At what biaxial strain in the (0001) plane is the density of Ga4SeS3 (P3m1) equal to 4.29 g/cm³, within 0.01 g/cm³? PBE+D3(BJ) calculations in VASP give the answer. The available settings are -2.4, -1.6, -0.8 and 0 %, and no others can be run.

Starting at 0 % gives 4.24 g/cm³.
-0.8 % comes next, because stretching a crystal usually lowers its density and the value so far is too low. It gives 4.29 g/cm³.
This meets the target of 4.29 g/cm³ within the tolerance, and the search ends after two runs.